### Among crystals that contain magnesium, a crystal with the wanted density

The question for this entry: which of 12 crystals that contain magnesium has a density of 4.50 g/cm³, within 0.10 g/cm³? We calculate the density with PBEsol in Quantum ESPRESSO, one candidate at a time.

Below is the mean atomic mass of each candidate, known before the search starts.

| candidate | structure | mean atomic mass (u) |
|---|---|---|
| CaMgF4 | Cmmm | 23.4 |
| SrMgTi2O6 | I4mm | 30.4 |
| Mg3Be | P6_3/mmc | 20.5 |
| MgPbSe2 | P3m1 | 97.4 |
| LaMg3Si2 | P6/mmm | 44.7 |
| MgCdF4 | P4/mmm | 35.5 |
| Mg3Zn3P4 | P-43m | 39.3 |
| Mg4TeS3 | Cm | 40.1 |
| ScAlMgO4 | R3m | 22.9 |
| Mg2Zn3CdO6 | R3 | 37.8 |
| Mg2HgTe2Se | P3m1 | 97.2 |
| Mg3Zn3Te5S | P3m1 | 78.3 |

A useful guide for crystals that contain magnesium: in earlier results, a higher mean atomic mass mostly came with a higher density. We choose candidates with this in mind.

For MgPbSe2, the first candidate, the density is 5.13 g/cm³.

To bring the value down we choose a lower mean atomic mass: Mg3Zn3Te5S has 78.3 u and gives 4.53 g/cm³.

That is within the tolerance, so this is the crystal we were looking for.